The lattice parameter a of ScAlBi2O6 (P4/mmm) is to be brought to 3.8954 Å, within 0.0020 Å. The required pressure is found by runs with PET-OMAD-S, done in UPET. Available settings: 0, 1.5, 3 and 6 GPa. No other settings can be run.

The first run is made at 0 GPa. It gives 3.9183 Å. The present value is too high. The side to search is set by a known relation: pressure usually shortens the lattice parameters. Accordingly 1.5 GPa is used. It yields 3.9072 Å. A straight line through the last two runs reaches the target at about 3.1 GPa. The nearest available setting is 3 GPa. It gives 3.8965 Å. The target of 3.8954 Å is therefore reached within the tolerance. The search stops here.